Calculations with HSE06 in the unnamed code are performed on one candidate at a time to find which of 9 crystals that contain indium has an effective hole mass of 0.243 mₑ, within 0.020 mₑ. The following table lists the candidates together with their minimum direct gap, taken from earlier calculations.

```
candidate     structure  minimum direct gap (eV)
In2Cu2Te3S           C2                      1.0
Al5InAs6           C222                      2.1
MgGaInTe4           I-4                      2.1
NaInS2            I-42d                      3.1
In3AgAs2Se2       P-4m2                      0.5
MgGaInSe4           R3m                      0.5
LiInS2            I-42d                      3.3
LiInSeS      I2_12_12_1                      2.9
Al5InP6            C222                      2.3
```

Earlier results for crystals that contain indium show that those with a larger minimum direct gap mostly have a larger effective hole mass. This trend was used to guide the choice of candidates. Calculation of In3AgAs2Se2 as the first candidate yields 0.122 mₑ. This result is too low, so a crystal with a larger minimum direct gap is taken next: In2Cu2Te3S, with a minimum direct gap of 1.0 eV. It gives 0.247 mₑ. The target of 0.243 mₑ is reached within the tolerance, and the search was completed after two runs with this crystal.